## Search among crystals that contain potassium for a target elastic constant C11

Among 11 crystals that contain potassium, the one with an elastic constant C11 of 24 GPa, within 2 GPa, is sought. The elastic constant C11 is calculated with PET-OMAD-S in UPET for one candidate at a time.

Earlier calculations provide the mean nearest-neighbour distance for each candidate. These values are collected below.

| candidate | mean nearest-neighbour distance (Å) |
|---|---|
| KInTe2 (I4/mcm) | 3.0279 |
| K5Ca2Bi3 (I4/mmm) | 3.4912 |
| KScO2 (R-3m) | 2.2769 |
| KLiTe (P4/nmm) | 3.0559 |
| KCu2Se2 (I4/mmm) | 2.6204 |
| K3Sb (P6_3/mmc) | 3.5001 |
| K5Br2Cl3 (R-3m) | 3.1624 |
| KNaMg2As2 (P4mm) | 2.8846 |
| KInBr2 (P-3m1) | 3.2673 |
| KCuO (I4/mmm) | 2.1036 |
| KSn2PCl6 (P4/mmm) | 2.8519 |

Candidates are selected using a trend found in earlier results for crystals that contain potassium: those with a larger mean nearest-neighbour distance mostly have a lower elastic constant C11.

For K5Ca2Bi3, the first candidate, the calculated elastic constant C11 is 29 GPa. The last result exceeds the target. A candidate with a larger mean nearest-neighbour distance is therefore calculated: K3Sb (3.5001 Å), which yields 24 GPa. With this result inside the tolerance, the crystal is identified as the one sought, after two runs.